### Screening crystals that contain indium by minimum direct gap

Which of 8 crystals that contain indium has a minimum direct gap of 3.3 eV, within 0.1 eV? Candidates are calculated one by one with BLYP in VASP. Before this step, each structure was relaxed with PBE.

Available beforehand: mean atomic mass for every candidate.

| candidate | structure | mean atomic mass (u) |
|---|---|---|
| GaInSe2 | I222 | 85.6 |
| Al2GaInS6 | R3 | 43.1 |
| GaIn2BiSe6 | R3 | 98.2 |
| Al2GaInO6 | R3 | 33.5 |
| In2Ge2O7 | C2/m | 44.3 |
| GaInS2 | I222 | 62.2 |
| GaIn2BiO6 | R3 | 60.4 |
| GaIn2BiS6 | R3 | 70.1 |

Earlier results for crystals that contain indium show that a higher mean atomic mass mostly comes with a smaller minimum direct gap. This guides the choice of candidate. Starting point GaIn2BiSe6, result 0.9 eV. The result is below target, so In2Ge2O7, with a lower mean atomic mass of 44.3 u, is next. It gives 1.8 eV. Result too low. Next candidate Al2GaInO6, mean atomic mass 33.5 u, lower than before. Result 3.3 eV. This crystal is the one the search was looking for.